### Adjusting the strain along [0001] under uniaxial stress to set the minimum direct gap of Mg3Zn2O5 (R-3m)

This search aims to find the strain along [0001] under uniaxial stress at which Mg3Zn2O5 (R-3m) attains a minimum direct gap of 2.808 eV, to within 0.020 eV, using PBEsol calculations in VASP 6.6.1. Because the runs could be performed only at -3, -1.5, 0, +1.5 and +3 %, the search for the wanted value is restricted to these settings.

Starting at −1.5 %, the calculation returns 2.901 eV. The value is too high. Because one run cannot indicate the direction, a second one at +1.5 % is needed, and it gives 2.725 eV. From the last two runs, a linear estimate puts the target at roughly +0.1 %. At 0 %, the closest setting available, the result is 2.819 eV. The value is therefore acceptable, and the search concludes after three runs in total.